Goal: a volume per atom of 26.1 Å³ for Pt3SnTe8 (P2/m), within 0.1 Å³, by tuning the biaxial strain in the (010) plane. Calculations: r2SCAN in VASP. I can only run the calculations at -4.5, -3, -1.5 and 0 %.

Starting at −3 %, I get 26.7 Å³. So far the result is too high. I know that stretching a crystal usually gives it more volume, so the next setting to try was −4.5 %. It gave 26.1 Å³. That matches 26.1 Å³ within tolerance. Done.